### Screening crystals that contain phosphorus for a target volume per atom

Among 12 crystals that contain phosphorus, I'm looking for one whose volume per atom comes to 24.00 Å³, within 0.50 Å³. Method: optB88-vdW in CP2K 2026.2, one candidate per run. Each candidate's mean atomic mass is already available. The list:

| candidate | structure | mean atomic mass (u) |
|---|---|---|
| Pb3As4P2Cl4 | P3m1 | 86.54 |
| Na3PS4 | I-43m | 28.52 |
| GaInSbP | R3m | 84.32 |
| HgPI2N | Amm2 | 99.87 |
| In2SbP | P3m1 | 95.59 |
| GaBSbP | R3m | 58.32 |
| Ca2PI | R-3m | 59.51 |
| TaNbP2 | P4/mmm | 83.95 |
| Al4SbAs2P | Cm | 51.31 |
| In4P3Cl3 | P-1 | 65.86 |
| ZnCdSn2As2P2 | P1 | 78.38 |
| WMoP2I2 | Pmc2_1 | 99.26 |

The choice leans on earlier results for crystals that contain phosphorus, where a higher mean atomic mass has mostly meant a larger volume per atom.

Starting with Pb3As4P2Cl4, the calculated volume per atom is 28.26 Å³. Too high. Going to a lower mean atomic mass, I picked Ca2PI (59.51 u), which gives 29.70 Å³. With Ca2PI, the result moved off target despite its mean atomic mass. The search goes on. Since the value is too high, the next candidate should have a lower mean atomic mass. Na3PS4, with 28.52 u, gives 21.20 Å³. The result is below the target, so the next candidate should have a higher mean atomic mass. Al4SbAs2P has 51.31 u and comes out at 24.37 Å³. That matches the target of 24.00 Å³, and the search is done after four runs.